# Finding the biaxial strain in the (0001) plane at which AlGa2N3 (P3m1) reaches a wanted c-axis lattice thermal conductivity at 300 K

At which biaxial strain in the (0001) plane does the c-axis lattice thermal conductivity at 300 K of AlGa2N3 (P3m1) reach 85 W/(m K), within 1 W/(m K)? We answer this with PBEsol calculations in VASP 6.6.1. Runs can be performed at -1, 0, +1 and +2 %, but not at any intermediate setting.

A first run at 0 % gives 94 W/(m K). This is too high, and one run does not show which way to go, so we try +2 %, which gives 78 W/(m K). Drawing a straight line through the latest two points puts the target near +1.1 %. At +1 %, the closest setting, the result is 85 W/(m K). With 85 W/(m K) at +1 %, the target of 85 W/(m K) is reached. In all, three runs were needed.